## Picking a crystal from crystals that contain lead by its minimum direct gap

The task is to find, among 10 crystals that contain lead, one whose minimum direct gap is 1.57 eV, within 0.03 eV. Candidates are calculated one after another with G0W0@PBE in VASP. These calculations start from structures that had already been relaxed with PBE+D3(BJ).

Here are the candidates with their known mean atomic masses:

| candidate | mean atomic mass (u) |
|---|---|
| SiPbCl6 (P312) | 56.0 |
| SnPbI6 (R3) | 135.9 |
| SnPbP2 (P3m1) | 97.0 |
| SiPbP2 (R3m) | 74.3 |
| SiPbS4 (P-4m2) | 60.6 |
| HgPbSe2 (R3m) | 141.4 |
| HgPbTeSe (P6_3mc) | 153.6 |
| SiPbP2 (P3m1) | 74.3 |
| ZrPbN2 (P3m1) | 81.6 |
| HgPbS2 (R3m) | 118.0 |

The choice is guided by earlier results for crystals that contain lead, where a higher mean atomic mass mostly went along with a smaller minimum direct gap.

Candidate one: HgPbS2. Result: 1.22 eV.

Because the result is too low, SnPbP2 is calculated next. Its mean atomic mass of 97.0 u is lower, and it yields 1.33 eV.

That's too low, so next is a crystal with a lower mean atomic mass: ZrPbN2, at 81.6 u. It gives 1.57 eV.

That matches the target within the tolerance. This crystal is the one we were looking for.